## Matching a target change in volume per atom within a set of bismuth-doped crystals

The question is which of 13 bismuth-doped crystals reaches a change in volume per atom of 4.18 % within 0.20 %. Calculations with PET-OMat-S in UPET 0.3.1 address one candidate at a time.

Earlier calculations give the following values of distance to the site's neighbours for the candidates.

| candidate | crystal structure | defect | mean distance to neighbours (Å) |
|---|---|---|---|
| La5Sb3 | P6_3/mcm | Bi-doped, cell of 32 atoms | 3.44 |
| Hf3Ge3N8 | P-6 | Bi-doped, cell of 28 atoms | 2.21 |
| TaNbVN3 | R3 | Bi-doped, cell of 24 atoms | 2.41 |
| Ni8Si3Ge5 | Pm | Bi-doped, cell of 32 atoms | 2.61 |
| Ge3N4 | P6_3/m | Bi-doped, cell of 28 atoms | 2.15 |
| AlGa2As3 | P3m1 | Bi-doped, cell of 24 atoms | 2.67 |
| Ti2VCN2 | P-3m1 | Bi-doped, cell of 24 atoms | 2.31 |
| Ge2SiN4 | Imma | Bi-doped, cell of 28 atoms | 2.18 |
| RuO2 | Pa-3 | Bi-doped, cell of 24 atoms | 2.29 |
| MgCdTe2 | P-4m2 | Bi-doped, cell of 32 atoms | 3.07 |
| Si2Ge3SnN8 | Imm2 | Bi-doped, cell of 28 atoms | 2.21 |
| SnP | rock salt | Bi-doped, cell of 32 atoms | 2.87 |
| ZrSiO4 | I4_1/amd | Bi-doped, cell of 48 atoms | 2.06 |

For bismuth-doped crystals, earlier results indicate that changes in volume per atom mostly fall as distances to the site's neighbours rise. Candidates are chosen accordingly. The search begins with Bi-doped AlGa2As3, which gives 2.98 %. That is too low. Next comes a crystal with a smaller distance to the site's neighbours: Bi-doped TaNbVN3, at 2.41 Å. It gives 4.15 %. This crystal is the one sought. Search complete.